The strain along [100] under uniaxial stress at which LiMoP2O8 (P2_1/c) attains a volume per atom of 12.273 Å³, within 0.020 Å³, is sought through calculations with PBE in VASP 6.6.1. The runs are restricted to -4.5, -3, -1.5 and 0 %.

A first calculation at 0 % yields 12.464 Å³. The value so far is too high. Since stretching a crystal usually gives it more volume, the next run uses -1.5 %, which gives 12.380 Å³.

By a straight line through the two latest runs, the target lies at about -3.4 %, so -3 % is next, giving 12.281 Å³. The result matches the target of 12.273 Å³ within the tolerance, so the search ends after three runs.